To identify the pressure giving a Fermi velocity of 5.252 ×10⁵ m/s (tolerance 0.020 ×10⁵ m/s) for ScRu (CsCl type), we performed PBE calculations in Quantum ESPRESSO at several settings. Runs are available at 0, 2, 4, 6 and 8 GPa and at no other settings.

At 4 GPa, the calculated value is 5.175 ×10⁵ m/s. As the result lies below the target and one point alone does not show which way to proceed, we tried 8 GPa next, obtaining 5.335 ×10⁵ m/s. From the last two runs, a linear estimate puts the target at approximately 5.9 GPa. At 6 GPa, the closest available setting, the value is 5.254 ×10⁵ m/s. This meets the target within the tolerance, and the search is therefore complete.

The runs discussed in this section are tabulated below in order of execution.

| pressure (GPa) | mean Fermi velocity (×10⁵ m/s) |
|---|---|
| 4 | 5.175 |
| 8 | 5.335 |
| 6 | 5.254 |